The search covers 10 crystals of space group Cmcm. The goal is a formation energy of -2.102 eV/atom, within 0.080 eV/atom. One by one, candidates get an optB88-vdW calculation in SIESTA.

Earlier calculations supply one number per candidate: its mean nearest-neighbour distance. The table gives these numbers.

| candidate | mean nearest-neighbour distance (Å) |
|---|---|
| MgGeO3 | 1.9671 |
| MgHgHF3 | 1.8468 |
| Na2AuSb | 2.9283 |
| InSb | 3.0238 |
| CaBi2 | 3.3120 |
| BaZnSO | 2.3125 |
| SrZnSO | 2.2621 |
| Na2AuAs | 2.7648 |
| MgCdHF3 | 1.9054 |
| MgZnHF3 | 1.8576 |

For crystals of space group Cmcm, earlier results point one way. When the mean nearest-neighbour distance is larger, the formation energy is mostly higher too. That helps decide which candidate to try.

For Na2AuSb, the first candidate, the formation energy is -0.476 eV/atom. To bring the value down, we need a smaller mean nearest-neighbour distance. MgGeO3 has 1.9671 Å and gives -2.215 eV/atom. Too low. SrZnSO has a larger mean nearest-neighbour distance, namely 2.2621 Å, so it comes next. It gives -2.104 eV/atom. So the search has found its crystal. It took three runs.